This search finds the pressure that brings the lattice parameter a of Ta5MoC6 (C2/m) to 15.9699 Å, with a tolerance of 0.0100 Å. All runs were done with PBEsol in VASP. For this question, the choice is limited to 0, 5, 10 and 20 GPa, since those are the only settings at which runs are possible.

A first calculation at 0 GPa returns 16.2538 Å. At this point the result is too high. It is known that pressure usually shortens the lattice parameters. Following that, the next run uses 5 GPa, and the value there is 16.1781 Å.

A linear estimate from the last two runs puts the target near 18.8 GPa. We run at 20 GPa, the closest available setting, and get 15.9769 Å. This falls inside the tolerance, so no further runs are needed. In total the search took three runs.